Finding the strain along [0001] under uniaxial stress that gives GaN (wurtzite) a chosen band gap

At what strain along [0001] under uniaxial stress does the band gap of GaN (wurtzite) come to 1.679 eV, within 0.004 eV? I answered this with PBE calculations in CP2K. Only a fixed set of settings was available for the calculations, namely -2, -1, 0, +1 and +2 %, so the answer has to be one of these.

Starting at +1 % gives a value of 1.529 eV. As the value is too low and the right direction is not yet known, the next run was at -1 %. It gives 1.667 eV. The last step went the right way but not far enough, so the next run was further on, at -2 %. It gives 1.678 eV. The result is within the tolerance of the target, so the search finished after three runs.